**Finding a crystal with a chosen volume per atom among crystals that contain selenium**

Among 10 crystals that contain selenium, one with a volume per atom of 19.9 Å³ (tolerance 0.4 Å³) is sought. Each candidate is calculated separately, rev-vdW-DF2 in CP2K 2026.2.

Candidates with their known mean atomic mass:

| candidate | structure | mean atomic mass (u) |
|---|---|---|
| NbMoSe2S2 | R3m | 68.5 |
| WMoSe4 | Pm | 99.3 |
| Sn5Se7S3 | Cm | 82.8 |
| GeSnTeSe | R3m | 99.5 |
| HfReSe2S2 | P3m1 | 97.8 |
| AlBSeC | P3m1 | 32.2 |
| W2MoSe3S3 | Cm | 88.5 |
| Cd2TeSe | P4mm | 107.8 |
| RbTe2Se6 | R-3m | 90.5 |
| TaPtSe4 | P2/m | 115.3 |

For crystals that contain selenium, earlier results link mean atomic mass and volume per atom: where the mean atomic mass is higher, the volume per atom is mostly larger as well. This sets the order of the search. The search starts at WMoSe4, which gives a volume per atom of 21.4 Å³. Too high, so a crystal with a lower mean atomic mass is next: RbTe2Se6 (mean atomic mass 90.5 u). It gives 35.6 Å³. The rule of thumb fails for RbTe2Se6: its result moved away from the target. So mean atomic mass is not the only factor. The search goes on. To bring the value down, AlBSeC is chosen for its lower mean atomic mass (32.2 u). Result: 12.6 Å³. Below target. Next is NbMoSe2S2, with a higher mean atomic mass of 68.5 u: 20.0 Å³. The result is close enough to 19.9 Å³, and the search ends with this crystal.